Using PET-OMAD-S in UPET, I calculate the mean nearest-neighbour distance of 9 crystals of space group P2_13 that contain silicon one by one until one comes to 2.25 Å, within 0.01 Å. Below is the mean atomic mass of all candidates, known before the search.

```json
[
  {"candidate": "PdSi", "mean atomic mass (u)": 67},
  {"candidate": "CrSi", "mean atomic mass (u)": 40},
  {"candidate": "TcSi", "mean atomic mass (u)": 63},
  {"candidate": "ReSi", "mean atomic mass (u)": 107},
  {"candidate": "FeSi", "mean atomic mass (u)": 42},
  {"candidate": "RuSi", "mean atomic mass (u)": 65},
  {"candidate": "NiSi", "mean atomic mass (u)": 43},
  {"candidate": "BaPtSi", "mean atomic mass (u)": 120},
  {"candidate": "OsSi", "mean atomic mass (u)": 109}
]
```

I choose the candidates using a trend from earlier results: among crystals of space group P2_13 that contain silicon, the mean nearest-neighbour distance is mostly larger where the mean atomic mass is higher. For BaPtSi, the first candidate, I get a mean nearest-neighbour distance of 2.62 Å. I need a lower value, so I go to a crystal with a lower mean atomic mass. For FeSi, with 42 u, I get 2.26 Å. FeSi meets the target with 2.26 Å, after two runs.